# Matching a wanted minimum direct gap for KF (rock salt) by adjusting the pressure

The task is to find the pressure that puts the minimum direct gap of KF (rock salt) at 8.201 eV, with a tolerance of 0.060 eV. We calculate with r2SCAN, using VASP. The available settings are 0, 4, 8 and 12 GPa. There are no runs at any other setting.

First run, at 0 GPa: 6.912 eV. Too low at an extreme setting means the search can only move one way. The next run uses 8 GPa and returns 7.823 eV. A straight line through the last two runs reaches the target at about 11.3 GPa. The nearest available setting is 12 GPa, which gives 8.159 eV. That is close enough to 8.201 eV, within the tolerance, so the search ends after three runs.